At which biaxial strain in the (0001) plane does the band gap of BN (wurtzite) come to 4.826 eV, within 0.030 eV? This question is addressed by AM05 calculations performed with Elk 10.4.9. The geometries used here were obtained from earlier relaxations with PBEsol. No settings other than -3, -1.5, 0, +1.5 and +3 % were included in the calculations.

The first calculation, at 0 %, gives 4.980 eV.

As the result lies above the target and the direction of change is not yet known, a second calculation is carried out at -1.5 %. It gives 4.819 eV.

The target is reproduced within the tolerance, and the search terminates at this point.

Interpolating between the calculated points, the target of 4.826 eV itself would be attained at about -1.43 %.